**On the dependence of the band gap of GeSb2Te2Se2 (single layer) on strain along a shortest lattice vector under uniaxial stress**

The aim is to find, by calculation with LDA in GPAW, the strain along a shortest lattice vector under uniaxial stress for which the band gap of GeSb2Te2Se2 (single layer) equals 0.314 eV within 0.003 eV. Relaxation of the crystal structures had been carried out with rVV10 before the present calculations. Calculations are available at -1.5, -0.75, 0, +0.75 and +1.5 % and at no other settings.

The search opens with a run at +0.75 %, which gives 0.256 eV. This is too low. Since a single run does not show in which direction to move, a second run is made at +1.5 %. It gives 0.222 eV.

The linear estimate from the last two runs is about -0.53 %, and the nearest available setting, -0.75 %, yields 0.307 eV. Moving the same way as before, but further, the next run at -1.5 % gives 0.315 eV. The target of 0.314 eV is thereby met within the tolerance, after four runs in all.

All runs described above are collected in the following table, in the order in which they were carried out.

```
strain (%)  band gap (eV)
0.75                0.256
1.5                 0.222
-0.75               0.307
-1.5                0.315
```